The aim is to find, among 12 crystals that contain niobium, a crystal whose formation energy is 0.164 eV/atom within 0.040 eV/atom. Each candidate is calculated in turn with HSE06 in the unnamed plane-wave code. Each candidate comes with a known mean atomic mass:

```
candidate	mean atomic mass (u)
NbMo2Si6 (C222)	50.37
Nb3Al2Mo3 (R32)	77.57
Nb2CrMo3 (R-3m)	87.61
LiNbO3 (R3c)	29.57
TaNb3B4 (Pm-3m)	62.86
Nb2V2CN3 (P4mm)	42.72
TaNb3 (Fm-3m)	114.92
Ta2NbRuN4 (Pmm2)	76.49
Nb3Mo (Fm-3m)	93.67
Ti3Nb3SiGe2 (P-62m)	66.18
Nb5Mo3 (P4/mmm)	94.05
TaNb2In (P2/m)	120.40
```

Earlier results for crystals that contain niobium link mean atomic mass and formation energy: where the mean atomic mass is higher, the formation energy is mostly higher. This rule guides the search. The first calculation, for Nb2V2CN3, gives -0.873 eV/atom. The result is too low. Next is Nb3Al2Mo3, whose mean atomic mass is higher at 77.57 u, and it gives -0.259 eV/atom. The last two results, joined by a straight line, suggest a mean atomic mass of about 101.58 u. Among the remaining crystals, Nb5Mo3 at 94.05 u is closest. It gives -0.121 eV/atom. That is too low, so a crystal with a higher mean atomic mass comes next: TaNb3, with 114.92 u. It gives 0.003 eV/atom. That lies below the target. Choosing a higher mean atomic mass leads to TaNb2In, at 120.40 u, which gives 0.173 eV/atom. That meets the target: TaNb2In, with 0.173 eV/atom, found in five runs.